We sought, among 16 crystals that contain titanium, one with a density of states near the Fermi level of 0.91 states/eV per atom, within 0.02 states/eV per atom. The density of states near the Fermi level was calculated for one candidate at a time, using r2SCAN in the unnamed plane-wave code. As a starting point, the following table gives the mean nearest-neighbour distance of each candidate from earlier calculations.

```json
[
  {"candidate": "TiMoN (P3m1)", "mean nearest-neighbour distance (Å)": 2.0803},
  {"candidate": "Ti3Ir3SiGe2 (P3)", "mean nearest-neighbour distance (Å)": 2.4933},
  {"candidate": "Ti2RuSi2 (P4/mbm)", "mean nearest-neighbour distance (Å)": 2.4533},
  {"candidate": "Ti2NbVN4 (Cmmm)", "mean nearest-neighbour distance (Å)": 2.1040},
  {"candidate": "TiTaGe2 (Pmmm)", "mean nearest-neighbour distance (Å)": 2.7765},
  {"candidate": "ZrTiC (R3m)", "mean nearest-neighbour distance (Å)": 2.1823},
  {"candidate": "TiTa2N3 (Amm2)", "mean nearest-neighbour distance (Å)": 2.1917},
  {"candidate": "TiTa3Al2C2 (P3m1)", "mean nearest-neighbour distance (Å)": 2.3275},
  {"candidate": "ZrTiGe (I4/mmm)", "mean nearest-neighbour distance (Å)": 2.6369},
  {"candidate": "Ti2CuAg (P4/mmm)", "mean nearest-neighbour distance (Å)": 2.6986},
  {"candidate": "Zr2TiIn (P4/mmm)", "mean nearest-neighbour distance (Å)": 3.0438},
  {"candidate": "TiNbAlW (P4mm)", "mean nearest-neighbour distance (Å)": 2.7563},
  {"candidate": "TiTaRuW (F-43m)", "mean nearest-neighbour distance (Å)": 2.7232},
  {"candidate": "ZrTiSi2Ge2 (F222)", "mean nearest-neighbour distance (Å)": 2.6383},
  {"candidate": "Hf2TiTaN2 (Amm2)", "mean nearest-neighbour distance (Å)": 2.1323},
  {"candidate": "TiMo5 (P4/mmm)", "mean nearest-neighbour distance (Å)": 2.7151}
]
```

The choice of the next candidate was based on earlier results for crystals that contain titanium, in which a larger mean nearest-neighbour distance mostly accompanies a higher density of states near the Fermi level.

For ZrTiSi2Ge2, the first candidate, the calculated density of states near the Fermi level is 0.34 states/eV per atom. With the value below the target, we turned to Zr2TiIn, whose mean nearest-neighbour distance is larger at 3.0438 Å, giving 0.92 states/eV per atom. This crystal is therefore the one sought, and the search ended after two runs.